We look for a crystal with a formation energy of -2.7878 eV/atom, give or take 0.0200 eV/atom, among 10 crystals that contain phosphorus. Each candidate is calculated in turn with MACE-MPA-0+D3(BJ) in MACE 0.3.16. Below are the candidates together with their known mean atomic mass.

```
candidate   structure  mean atomic mass (u)
Al5InP6          P3m1                    36
AlInBAs2P      C222_1                    56
Al2AsP            R3m                    40
Ga5As3P2          R3m                    64
In6SbAsP4          Cm                    84
GaBSbP           P3m1                    58
Mg2P2O7          C2/m                    20
Al2In2As3P       Pmm2                    67
Ga2SbP         Pmc2_1                    73
CuSbP2Se6          C2                    72
```

Among crystals that contain phosphorus, a higher mean atomic mass mostly goes with a higher formation energy, according to earlier results. This guided which candidate to try next. The first candidate is Ga2SbP, and its formation energy comes out as -0.2384 eV/atom. Since the value is too high, the next choice is Mg2P2O7, with a lower mean atomic mass of 20 u. Its result is -2.7809 eV/atom. This crystal is the one the search was after. Finding it took two runs in total.